We look for the pressure at which SrZrAl2O6 (P4/mmm) has a mean nearest-neighbour distance of 1.977 Å, within 0.001 Å, and run MACE-MPA-0 calculations in MACE to find it. The workflow accepts only 0, 2, 4, 6 and 8 GPa as settings, so the answer has to come from this list.

The first run, at 0 GPa, gives 1.996 Å. With the value too high, we turn to 4 GPa, because pressure usually brings the atoms closer together. This run gives 1.983 Å. Fitting a straight line to the last two runs puts the target near 5.8 GPa. We take 6 GPa, the closest setting, which yields 1.977 Å. With this result inside the tolerance, the search is complete.